Pressure and the lattice parameter c of NaMo6Se8 (R-3)

The task is to find the pressure at which NaMo6Se8 (R-3) has a lattice parameter c of 11.658 Å, to within 0.010 Å. Calculations with PBEsol, run in VASP, are used for this. The setting can take only the values 0, 2, 4 and 8 GPa, and each run uses one of these.

A first calculation at 0 GPa gives 11.720 Å. The current value is too high, and pressure usually shortens the lattice parameters. Accordingly, 4 GPa is chosen next. It gives 11.603 Å. A straight line through the last two points puts the target near 2.1 GPa. We run at 2 GPa, the nearest available setting, and obtain 11.655 Å. The target is reached within the tolerance after three runs, and the search ends here.